K3Sb (Fm-3m): reaching a set density by adjusting pressure

The question for K3Sb (Fm-3m) is at which pressure its density reaches 3.101 g/cm³, within 0.030 g/cm³. I am answering it with LDA calculations in Quantum ESPRESSO 7.5. For this question I am limited to the settings 0, 1, 2, 3 and 4 GPa, and I cannot place runs between them.

My first calculation was at 0 GPa. The result is 2.897 g/cm³.

The value so far was too low. Since pressure raises the density, I moved to 2 GPa, on the side this points to, and obtained 3.183 g/cm³.

Drawing a straight line through the last two results, I estimate the target at roughly 1.4 GPa. I ran the closest available setting, 1 GPa, and got 3.050 g/cm³.

I found no setting that works. The target of 3.101 g/cm³ falls between the results for 1 GPa and 2 GPa, and there is no available setting between these two. Both results miss the tolerance. The closest is 1 GPa, at 3.050 g/cm³. Interpolating linearly, I estimate that the target would be reached at about 1.4 GPa.